Which biaxial strain in the (100) plane gives HfNbC2 (P4/mmm) the desired volume per atom

The goal is a volume per atom of 11.78 Å³ for HfNbC2 (P4/mmm), within 0.03 Å³. We vary the biaxial strain in the (100) plane and calculate with PBE in SIESTA 5.4.2. Calculations are available only at -1.6, -0.8, 0, +0.8 and +1.6 %.

Run one uses 0 % and gives 11.91 Å³.

The current result is too high. It is known that stretching a crystal usually gives it more volume. The search therefore moves to −0.8 %, which gives 11.77 Å³.

The result lies within the tolerance. The search ends after two runs.

An interpolation between the runs places exactly 11.78 Å³ at about −0.743 %.